Dependence of the density of GaAs (wurtzite) on biaxial strain in the (11-20) plane

The target is a density of 5.511 g/cm³ ± 0.020 g/cm³ for GaAs (wurtzite). The biaxial strain in the (11-20) plane is varied, and each setting is evaluated with r2SCAN in VASP. Of all conceivable settings, runs are possible only at -3, -1.5, 0, +1.5 and +3 %.

The search was started at 0 %, where a value of 5.279 g/cm³ was obtained. It is known that stretching a crystal usually lowers its density. Because the current value is too low, -1.5 % was chosen next, and it yielded 5.394 g/cm³. Joining the last two results by a straight line puts the target at roughly -3.0 %. At -3 %, the nearest available setting, the result was 5.505 g/cm³. With this result inside the tolerance, the search was concluded after three runs.